### Screening point defects in crystals that contain aluminium by change in volume per atom

The aim is to find, among 10 point defects in crystals that contain aluminium, one with a change in volume per atom of -3.77 %, give or take 0.20 %. Candidates are calculated one by one with GFN1-xTB in tblite 0.8.0. From previous calculations, the distance to the site's neighbours of every candidate is known. The table lists them.

```
candidate    crystal structure                      defect  mean distance to neighbours (Å)
Al2AsP                      Cm  Te-doped, cell of 48 atoms                             2.63
Al5GaAs2P4                  Cm                     8.33% C                             2.10
Al3In3AsP5                P3m1  Sn-doped, cell of 48 atoms                             2.58
Al2Ga2As3P                  Pm  Zn-doped, cell of 32 atoms                             2.55
Ga3AlAs4                  Pmm2                    8.33% Si                             2.37
Al3Ga3As4P2               P3m1                    16.7% Mg                             2.53
AlInP2                    P3m1   S-doped, cell of 36 atoms                             2.57
Al7InAs2P6                  C2  Ge-doped, cell of 32 atoms                             2.56
AlGaAsP                   Pmm2  Hg-doped, cell of 32 atoms                             2.66
Al3As2P                  I-4m2   N-doped, cell of 30 atoms                             2.04
```

Earlier results for point defects in crystals that contain aluminium show that those with a larger distance to the site's neighbours mostly have a larger change in volume per atom, which helps guide the choice.

We start with Te-doped Al2AsP. Its change in volume per atom comes out at 2.41 %. Above target. Next is N-doped Al3As2P, chosen for its smaller distance to the site's neighbours (2.04 Å), and it gives -3.70 %. This crystal fits the target, and the search ends here.